Finding the biaxial strain in the (0001) plane that gives TiCu (WC type) a chosen volume per atom

The aim is to find the biaxial strain in the (0001) plane that gives TiCu (WC type) a volume per atom of 12.89 Å³, to within 0.02 Å³. Runs with LDA in CP2K settle the question. Runs are available only at the following settings: -2.4, -1.6, -0.8 and 0 %.

The search starts at 0 %, which gives 13.34 Å³. The value so far is too high. Since stretching a crystal usually gives it more volume, the next setting to try is −0.8 %, and it gives 13.20 Å³. A linear estimate from the last two runs points to about −2.57 %. The run is made at −2.4 %, the nearest available setting, and yields 12.90 Å³. That is within the tolerance of the target, so the search ends after three runs in total.